Target lattice parameter b of GeAs2Te2S2 (Cm): scan over pressure

Calculations with LDA in CP2K were run for GeAs2Te2S2 (Cm) to find the pressure giving a lattice parameter b of 5.3669 Å, within 0.0040 Å. Runs were limited to 0, 2, 4 and 6 GPa, and the answer was sought among these settings only.

The search began with a run at 0 GPa and a result of 5.4662 Å. Because pressure usually shortens the lattice parameters, a value that was too high pointed towards 4 GPa. The run at 4 GPa gave 5.3770 Å. The change was in the right direction but too small, so we went on to 6 GPa and obtained 5.3666 Å. This was within the tolerance, and the search ended there. An interpolation between the runs gave about 5.94 GPa as the setting for exactly 5.3669 Å.

Below, the runs are listed in the order they were made.

```
pressure (GPa)   b (Å)
0               5.4662
4               5.3770
6               5.3666
```